Calculations with PBEsol in Quantum ESPRESSO are used to determine the pressure at which BAs (zinc blende) has a lattice parameter a of 4.6873 Å, within 0.0070 Å. Calculations are available only at 0, 4, 8, 12 and 16 GPa, so the question can be answered only for these settings.

The first run, at 0 GPa, gives 4.7686 Å. As the result is too high and pressure usually shortens the lattice parameters, the search moves to 8 GPa. That run gives 4.6875 Å. That value is acceptable, and the search is complete.